Calculations with WC in Elk were used to find the strain along [0001] under uniaxial stress that brings the band gap of Si2Ge (P3m1) to 0.388 eV within 0.010 eV. The calculations used crystal structures that had been relaxed with PBEsol. The computed settings are restricted to -3, -2, -1 and 0 %.

A first run was made at 0 %. It gives 0.450 eV.

A value that is too high at the very end of the range leaves only the settings on one side to be tried, and the search accordingly moved to −2 %, where the result was 0.286 eV.

From a straight line through the previous two runs, the target is expected at about −0.8 %. The next run was therefore made at −1 % and gives 0.388 eV.

With this result inside the tolerance, the search is complete. It required three runs.